# Finding a crystal with a chosen ionisation energy among films that contain silicon

Which of these 11 films that contain silicon has an ionisation energy of 5.2 eV, within 0.1 eV? The ionisation energy is calculated for one candidate at a time with r2SCAN in VASP 6.6.1. From earlier calculations, we already know the mean nearest-neighbour distance of every candidate. The table lists them.

| candidate | crystal structure | film | mean nearest-neighbour distance (Å) |
|---|---|---|---|
| Li2SiO3(110) | Cmc2_1 | 4.6 Å | 1.669 |
| HfSi2C3(110) | Cmc2_1 | 5.0 Å | 1.875 |
| TiSi3C4(11-20) | P3m1 | 6.3 Å | 1.830 |
| Si2Ge2SnC(11-20) | P3m1 | 7.6 Å | 2.161 |
| Mg2Si(110) | antifluorite | 4.5 Å | 2.667 |
| Si2GeC5(010) | Cm | 6.0 Å | 1.628 |
| Si2GeSnC2(010) | Cm | 3.4 Å | 1.922 |
| HfSiO4(100) | P-42_1m | 4.5 Å | 1.682 |
| HfSiSe(100) | P4/nmm | 7.2 Å | 2.599 |
| TiSi(100) | Pnma | 6.5 Å | 2.436 |
| Cu2SiSeS2(010) | Imm2 | 22.0 Å | 2.193 |

Earlier results for films that contain silicon show that those with a larger mean nearest-neighbour distance mostly have a lower ionisation energy. We use this to choose the next candidate.

1. First up is HfSiSe(100), with an ionisation energy of 4.8 eV.
2. Since the result is too low, we turn to TiSi(100), which has a smaller mean nearest-neighbour distance (2.436 Å). It gives 3.0 eV.
3. Against the rule of thumb, TiSi(100) ends up further from the target. The mean nearest-neighbour distance is not the only thing that matters here. Since the result is too low, we turn to HfSi2C3(110), which has a smaller mean nearest-neighbour distance (1.875 Å). It gives 3.7 eV.
4. That is below the target. A crystal with a smaller mean nearest-neighbour distance should help, so Si2GeC5(010) (1.628 Å) is next, giving 5.3 eV.

That fits the target of 5.2 eV. The crystal is found after four runs.